Consider NbReSi4 (C2/m). Calculations with PBEsol in SIESTA are used to find the thickness of a film with (100) faces at which its work function equals 5.017 eV, to within 0.008 eV. Before these calculations, the structures were relaxed with PBE, a different method. The setting cannot be varied freely here, because results can be obtained at 4, 7.9, 11.9 and 15.8 Å and at no other values.

Our first run is made at 11.9 Å, and it gives 4.995 eV.

That lies too low, but with only one result we cannot yet tell which way to move. A second run at 15.8 Å gives 5.016 eV.

The result lies within the tolerance, and the search for 5.017 eV is complete after two runs.